## Finding a crystal with a given work function among films that contain ruthenium

The task: find one of 13 films that contain ruthenium whose work function is 3.923 eV, within 0.070 eV. We calculate candidates one by one with LDA in SIESTA 5.4.2. Earlier calculations give the mean nearest-neighbour distance of each candidate. The table lists them.

<table>
<tr><th>candidate</th><th>crystal structure</th><th>film</th><th>mean nearest-neighbour distance (Å)</th></tr>
<tr><td>Ru2SO3(100)</td><td>–</td><td>9 Å, S at the surface</td><td>1.963</td></tr>
<tr><td>Ti2IrRu(110)</td><td>–</td><td>9 Å, Ir at the surface</td><td>2.572</td></tr>
<tr><td>FeRu(110)</td><td>–</td><td>8 Å, Ru at the surface</td><td>2.466</td></tr>
<tr><td>RuO2(100)</td><td>–</td><td>9 Å, O at the surface</td><td>1.905</td></tr>
<tr><td>Fe2RhRu(110)</td><td>–</td><td>8 Å, Rh at the surface</td><td>2.479</td></tr>
<tr><td>Fe2RuOs(110)</td><td>–</td><td>8 Å, Os at the surface</td><td>2.497</td></tr>
<tr><td>Ti2RhRu(110)</td><td>–</td><td>9 Å, Rh at the surface</td><td>2.569</td></tr>
<tr><td>Al4CuRu(100)</td><td>I422</td><td>9.0 Å</td><td>2.490</td></tr>
<tr><td>Ni3Cu2Ru(11-20)</td><td>–</td><td>7 Å, Ru at the surface</td><td>2.409</td></tr>
<tr><td>Li2RuSb2(010)</td><td>Cmcm</td><td>21.0 Å</td><td>2.713</td></tr>
<tr><td>Fe2NiRu(110)</td><td>–</td><td>8 Å, Ni at the surface</td><td>2.379</td></tr>
<tr><td>Ti2NiRu(110)</td><td>–</td><td>9 Å, Ni at the surface</td><td>2.494</td></tr>
<tr><td>TiRu(110)</td><td>–</td><td>9 Å, Ru at the surface</td><td>2.560</td></tr>
</table>

Earlier data on films that contain ruthenium show a trend. Those with a larger mean nearest-neighbour distance mostly have a smaller work function. We let this trend guide the search. First we calculate Ru2SO3(100). We get 5.600 eV. The result lies above the target. The next candidate needs a larger mean nearest-neighbour distance. We take Ti2IrRu(110) (2.572 Å) and get 4.451 eV. We need a lower value, so we move to a larger mean nearest-neighbour distance. Li2RuSb2(010) has 2.713 Å and gives 3.894 eV. This is within the tolerance of the target, and the search stops after three runs.